We searched 9 films that contain copper for a band gap of 0.66 eV within 0.03 eV, running r2SCAN+rVV10 in the unnamed code on one candidate at a time.

The mean nearest-neighbour distance of each candidate was known from earlier calculations:

\begin{tabular}{lrrr}
\hline
candidate & crystal structure & film & mean nearest-neighbour distance (Å) \\
\hline
Cu3Sn2Bi(10-10) & – & 11 Å, Bi at the surface & 2.5597 \\
AlCu3Sn2(10-10) & – & 11 Å, Al at the surface & 2.5159 \\
Al5CoCu(100) & – & 9 Å, Cu at the surface & 2.4755 \\
AlInCu2O4(10-10) & P-3m1 & 10.8 Å & 1.8800 \\
CuSbS2(100) & Pnma & 6.0 Å & 2.3565 \\
Nb2Al3Cu(10-10) & P6\_3/mmc & 8.8 Å & 2.5896 \\
InCuO2(11-20) & P6\_3/mmc & 6.7 Å & 1.8893 \\
Cu2GeSe2S(100) & Cmc2\_1 & 5.8 Å & 2.2752 \\
ScIn2Cu3O6(010) & C2/m & 14.8 Å & 1.8939 \\
\hline
\end{tabular}

In earlier results for films that contain copper, the band gap was mostly smaller when the mean nearest-neighbour distance was larger. The candidates were chosen with this in mind.

We started with InCuO2(11-20), which gave 0.54 eV.

This was too low, so the next candidate had a smaller mean nearest-neighbour distance: AlInCu2O4(10-10), at 1.8800 Å. It gave 0.65 eV.

It met the target of 0.66 eV, so no further crystals were examined.